The aim is to find which of 8 crystals of three elements has a maximum zone-centre phonon frequency without LO shift of 296.8 cm⁻¹, within 10.0 cm⁻¹. The maximum zone-centre phonon frequency without LO shift is calculated with PET-MAD-S 1.6 in UPET, one candidate at a time. Earlier calculations give the bulk modulus of each candidate, as listed in the following table.

| candidate | structure | bulk modulus (GPa) |
|---|---|---|
| Cd3Hg5S8 | P3m1 | 56.5 |
| Ti3PtS8 | R-3m | 50.1 |
| Zr3Mo3Bi2 | R32 | 147.4 |
| K2MgI4 | I4/mmm | 14.3 |
| BaSrGe6 | Fm-3m | 50.2 |
| In3P2N | P3m1 | 79.6 |
| Ca2InAg | Amm2 | 33.2 |
| Ta3WC2 | P3m1 | 266.0 |

Earlier results for crystals of three elements show that those with a higher bulk modulus mostly have a higher maximum zone-centre phonon frequency without LO shift. This guides the choice of candidates.

The first candidate is BaSrGe6, whose maximum zone-centre phonon frequency without LO shift comes out as 175.5 cm⁻¹.

The value falls short of the target. The next choice is In3P2N, which has a higher bulk modulus of 79.6 GPa, and the calculation gives 515.8 cm⁻¹.

Drawing a straight line through the two most recent results points to a bulk modulus near 60.7 GPa. Among the crystals left, Cd3Hg5S8, at 56.5 GPa, is nearest, and its result is 290.4 cm⁻¹.

This is close enough to the target of 296.8 cm⁻¹, and the search among the crystals ends here.